Finding the biaxial strain in the (10-10) plane that gives SiO2 (P6_322) the band gap we want

We now use the unnamed code and PBE to find out at what biaxial strain in the (10-10) plane the band gap of SiO2 (P6_322) comes to 5.308 eV, allowing a tolerance of 0.008 eV. Only the following settings are available for the runs: -1.2, 0, +1.2 and +2.4 %.

Starting at -1.2 %, we obtain 5.470 eV. Our first run sat at one end of the range of settings, and the value it gave was too high. The only way forward is towards the other end, so we try 0 % next and obtain 5.449 eV. That step was in the right direction but fell short, so we continue to +1.2 %, which gives 5.395 eV. A linear estimate from the last two runs points to about +3.1 %. The nearest setting we can use is +2.4 %, and it gives 5.311 eV. That falls within the tolerance, and the search is complete.

Here, in order, is the full list of runs that we have just worked through.

```
strain (%),band gap (eV)
-1.2,5.470
0,5.449
1.2,5.395
2.4,5.311
```